### Selecting from films that contain aluminium by minimum direct gap

Among 15 films that contain aluminium, we look for a minimum direct gap of 2.91 eV, to within 0.09 eV, running PBEsol in the unnamed code for one candidate after another. From earlier calculations, each candidate has a known mean nearest-neighbour distance:

```json
[
  {"candidate": "Al2In3As5(11-20)", "crystal structure": "R3m", "film": "8.4 Å", "mean nearest-neighbour distance (Å)": 2.53},
  {"candidate": "Al2O3(11-20)", "crystal structure": "R-3", "film": "9.6 Å", "mean nearest-neighbour distance (Å)": 1.81},
  {"candidate": "AlN(110)", "crystal structure": "zinc blende", "film": "12.4 Å", "mean nearest-neighbour distance (Å)": 1.86},
  {"candidate": "Al2GaInSbAs3(010)", "crystal structure": "Cm", "film": "4.2 Å", "mean nearest-neighbour distance (Å)": 2.46},
  {"candidate": "AlGa2In2As5(11-20)", "crystal structure": "R3m", "film": "4.1 Å", "mean nearest-neighbour distance (Å)": 2.44},
  {"candidate": "Al4Sb3As(11-20)", "crystal structure": "R3m", "film": "4.3 Å", "mean nearest-neighbour distance (Å)": 2.54},
  {"candidate": "AlIn4Sb2P3(11-20)", "crystal structure": "R3m", "film": "6.4 Å", "mean nearest-neighbour distance (Å)": 2.54},
  {"candidate": "AlCuO2(10-10)", "crystal structure": "P6_3/mmc", "film": "7.4 Å", "mean nearest-neighbour distance (Å)": 1.84},
  {"candidate": "Al2TeC(11-20)", "crystal structure": "R3m", "film": "10.8 Å", "mean nearest-neighbour distance (Å)": 2.10},
  {"candidate": "Sc2AlInN4(010)", "crystal structure": "Cm", "film": "4.7 Å", "mean nearest-neighbour distance (Å)": 1.99},
  {"candidate": "GaAlN2(100)", "crystal structure": "P-4m2", "film": "14.1 Å", "mean nearest-neighbour distance (Å)": 1.89},
  {"candidate": "Al2GaAsP2(010)", "crystal structure": "Imm2", "film": "9.8 Å", "mean nearest-neighbour distance (Å)": 2.36},
  {"candidate": "ScAlN2(110)", "crystal structure": "P4/mmm", "film": "10.7 Å", "mean nearest-neighbour distance (Å)": 2.08},
  {"candidate": "Al2InAsP2(11-20)", "crystal structure": "P3m1", "film": "6.0 Å", "mean nearest-neighbour distance (Å)": 2.39},
  {"candidate": "Al4GaSb5(11-20)", "crystal structure": "R3m", "film": "8.7 Å", "mean nearest-neighbour distance (Å)": 2.65}
]
```

Earlier results for films that contain aluminium show that those with a larger mean nearest-neighbour distance mostly have a smaller minimum direct gap. This guides the choice. For AlIn4Sb2P3(11-20), the first candidate, the minimum direct gap is 0.48 eV. Since the result falls short of the target, Al2O3(11-20) follows, with a smaller mean nearest-neighbour distance of 1.81 Å, and yields 3.71 eV. From the last two results, a straight line points to a mean nearest-neighbour distance near 1.99 Å. Running Sc2AlInN4(010), at 1.99 Å, gives 1.05 eV. Drawing a straight line through the last two points suggests a mean nearest-neighbour distance of roughly 1.86 Å, so AlN(110) (1.86 Å) is next. It gives 2.89 eV. This is the crystal that was looked for. It meets 2.91 eV, and the search needed four runs.